**Finding a target band gap among crystals of space group P6_3/mmc**

Which of 8 crystals of space group P6_3/mmc has a band gap of 1.99 eV, within 0.05 eV? We calculate the band gap with PBE0@PBE in GPAW, one candidate at a time. The structures used here come from an earlier relaxation with PBE+D3(BJ). For every candidate, we already know the mean atomic mass:

```
candidate,mean atomic mass (u)
GaSe,74.3
MoS2,53.4
WS2,82.7
GaS,50.9
InSe,96.9
MoSe2,84.6
WSe2,113.9
AlB2N3,15.1
```

Earlier results for crystals of space group P6_3/mmc give a useful rule. A higher mean atomic mass mostly comes with a smaller band gap. So the mean atomic mass guides the choice.

We calculate InSe first. It gives 1.65 eV. The result is below the target. Next: a crystal with a lower mean atomic mass, namely WS2 (82.7 u). Result: 2.00 eV. The result is within the tolerance of the target. We have found the crystal.